The target is a pressure of -13 GPa for Pt (bcc), with a tolerance of 1 GPa. The setting varied is the volume per atom. Each run uses PBE0 in the unnamed plane-wave code. Runs were possible only at the settings 15.268, 15.586, 15.904, 16.222, 16.54 and 16.858 Å³.

At 15.904 Å³, the calculation yields -9 GPa. The value obtained so far is too high. Since a smaller volume means a higher pressure, the search moves to 16.54 Å³. This run gives -16 GPa. A straight line through the last two runs reaches the target at about 16.27 Å³. The nearest available setting is 16.222 Å³. It gives -13 GPa. The result falls within the tolerance. In total, the search took three runs.